### Finding the strain along [0001] under uniaxial stress that gives Al3AsP2 (P3m1) a target transverse strain

At which strain along [0001] under uniaxial stress does the transverse strain of Al3AsP2 (P3m1) reach -0.13 %, within 0.02 %? Calculations with SevenNet-l3i5+D3(BJ) in SevenNet 0.13.0 answer this. Calculations are available only at the following settings: -1, -0.5, +0.5 and +1 %.

At -0.5 %, the result is 0.12 %. The value so far is too high. Since a crystal that is stretched in one direction usually shrinks across it, the next run moves to +1 %, which gives -0.24 %. A straight line through the last two runs reaches the target at about +0.54 %. The nearest available setting is +0.5 %, which gives -0.12 %. That falls within the tolerance, which ends the search. It took three runs in total.